**Finding the biaxial strain in the (111) plane that gives CoIrMo6 (Pm-3) a chosen density**

Using VASP with PBE, runs at several values of the biaxial strain in the (111) plane are made until the density of CoIrMo6 (Pm-3) is within 0.010 g/cm³ of 11.289 g/cm³. Runs are available only at the following settings: -0.75, 0, +0.75 and +1.5 %.

The search starts at 0 %, which gives 11.362 g/cm³.

At this point the value is too high. We know that stretching a crystal usually lowers its density. Following that, the next choice is +1.5 %, and the result is 11.208 g/cm³.

A linear estimate based on the last two runs suggests +0.71 %. Since +0.75 % is the nearest setting available, that is where the next run goes. It gives 11.285 g/cm³.

That is within the tolerance of the target, so the search ends after three runs in total.